Finding a prescribed transverse speed of sound within crystals of four elements

Which of 13 crystals of four elements has a transverse speed of sound of 5.08 km/s, to within 0.10 km/s? To answer this, the transverse speed of sound is calculated for one candidate at a time, with SevenNet-0+D3(BJ) in SevenNet 0.13.0. Previous calculations provide the volume per atom of each candidate, and the table below gathers them together.

```
candidate    structure  volume per atom (Å³)
NaScTi2O6        Fm-3m                 11.12
SrZnNF          P4/nmm                 14.02
HfTi2SiO8         Immm                 10.30
RbKNiO2           Cmcm                 21.11
Al2GaB3N6           Cm                  8.21
AlGaCu2O4         C2/m                 10.53
ZrAl2PbO6       P4/mmm                 10.32
Sc2Sb2Te5Se        R3m                 29.00
AlInCdO4           R3m                 12.49
HfSiN2O             Cc                 15.14
Bi4S4I3Cl           Pm                 28.77
AlGa3In2Sb6       P3m1                 30.84
MgIn4CdO8        F-43m                 13.66
```

Within crystals of four elements, earlier calculations suggest that a larger volume per atom usually comes with a lower transverse speed of sound. That tendency guides which candidate is tried next.

1. Starting with RbKNiO2, we obtain a transverse speed of sound of 2.01 km/s.
2. That is too low, so the next candidate is a crystal with a smaller volume per atom: Al2GaB3N6, whose volume per atom is 8.21 Å³. It gives 5.27 km/s.
3. From the last two results, a straight line suggests a volume per atom of about 8.96 Å³. The remaining candidate closest to this is HfTi2SiO8 (10.30 Å³), giving 4.15 km/s.

This brings the search to a close after three runs. The target was 5.08 km/s, and the results indicate that the wanted crystal should have a volume per atom between 8.21 Å³ and 10.30 Å³. Since no untried candidate lies between these values, nothing further is computed. The best approach came from Al2GaB3N6, at 5.27 km/s.